This search went through 11 crystals of space group Cm to find one with a shear modulus of 46.56 GPa, within 3.00 GPa, with the shear modulus obtained for each candidate in turn from SevenNet-l3i5+D3(BJ) calculations in SevenNet.

The mean nearest-neighbour distance of each candidate was already known from earlier calculations and is listed below.

| candidate | mean nearest-neighbour distance (Å) |
|---|---|
| Al2GaB3N6 | 1.611 |
| BiSb3Te4SeS | 2.949 |
| Bi2Sb4Te8Se | 2.995 |
| AlGa4As4P | 2.412 |
| GaIn5Sb5As | 2.732 |
| Sc3AlIn2N6 | 2.168 |
| Mg7ZnTeSeS6 | 2.443 |
| GaIn5Sb3As3 | 2.641 |
| Mg5Zn3TeSeS6 | 2.407 |
| AlGa2In3Se4S2 | 2.487 |
| In4TeSeS2 | 2.592 |

Previous results for crystals of space group Cm pointed to a lower shear modulus in those with a larger mean nearest-neighbour distance, and this served as the guide for the search. The calculation for the first candidate, GaIn5Sb3As3, gave 16.21 GPa. The result was below the target, and we moved to a smaller mean nearest-neighbour distance with Mg5Zn3TeSeS6 (2.407 Å), which gave 17.00 GPa. With the result too low, we chose Sc3AlIn2N6, whose mean nearest-neighbour distance of 2.168 Å was smaller. Its calculation gave 103.65 GPa. The search was closed after three runs without a result. Judging by the computed values and the rule used to choose candidates, the wanted mean nearest-neighbour distance lay between 2.168 Å and 2.407 Å. None of the untried candidates had a mean nearest-neighbour distance in that interval. Mg5Zn3TeSeS6's value of 17.00 GPa was the closest one reached.